Finding the thickness of a film with (010) faces that gives TlBiCl4 (Cmmm) the wanted electron affinity

The question is at which thickness of a film with (010) faces the electron affinity of TlBiCl4 (Cmmm) reaches 4.9 eV, within 0.1 eV. I answered it with PBEsol calculations in Quantum ESPRESSO 7.5. We can only run at 5.1, 10.1, 15.2 and 20.2 Å, which means the closest match among those is the best we can report.

First run: 5.1 Å, giving 4.3 eV.

That first value was too low, and because it came from the setting at the edge of the range, there's just one direction left to try. 10.1 Å came next and gave 4.6 eV.

That was a step in the right direction but too small. At 15.2 Å, further on, the result is 4.7 eV.

That moved the right way but not far enough, so the next run is further on, at 20.2 Å. It gives 4.9 eV.

That's within the tolerance, so the search is done.